The question is at which biaxial strain in the (0001) plane the minimum direct gap of ScAlO3 (R3c) reaches 4.751 eV, to within 0.010 eV. Calculations with VASP at the optB86b-vdW level are used to answer it. Before these calculations, the structures were relaxed using PBEsol. Calculations are, however, available only at -1.6, -0.8, 0, +0.8 and +1.6 %, so the answer must be drawn from these settings alone.

At -0.8 %, the calculation yields 4.917 eV. To learn how the value responds, a second calculation is carried out at +0.8 %, the first having come out too high. It yields 4.814 eV.

On a linear estimate, the target should be met at approximately +1.78 %. The closest setting on offer is +1.6 %, and there the result is 4.754 eV. The target of 4.751 eV is thereby met to within the tolerance, and the search stops here.